Strain along [100] under uniaxial stress as a route to a target minimum direct gap in Al2GaAs3 (Imm2)

The aim is to find the strain along [100] under uniaxial stress at which Al2GaAs3 (Imm2) has a minimum direct gap of 1.349 eV, within 0.006 eV. Each run is an optB88-vdW calculation in CP2K 2026.2. The structures were relaxed with a different method, PBEsol, before these calculations. The search is limited to the settings -3.6, -2.4, -1.2 and 0 %, since runs are possible there and nowhere else.

At -3.6 %, the first value is 1.247 eV.

An end setting was tried first, and the value it gave lies below the target. The remaining candidates are therefore all on one side. -1.2 % is next and yields 1.348 eV. This meets the target. At -1.2 % the value is 1.348 eV, close enough to 1.349 eV. It took two runs.